Our aim is a lattice parameter c of 6.4193 Å for HfTi2O6 (C222), within 0.0030 Å, by choosing the pressure. We find the right setting through PBE calculations done with Quantum ESPRESSO. For this question, results are available only for 0, 1, 2 and 4 GPa.

At 0 GPa, the first calculation yields 6.4815 Å. We know that pressure usually shortens the lattice parameters. With the current value too high, this points to 2 GPa as the next setting, and the run there gives 6.4460 Å.

If we draw a straight line through the last two results, it meets the target near 3.5 GPa. We therefore run at 4 GPa, the closest available setting, and obtain 6.4212 Å. With this, the target of 6.4193 Å is met within the tolerance, and we stop.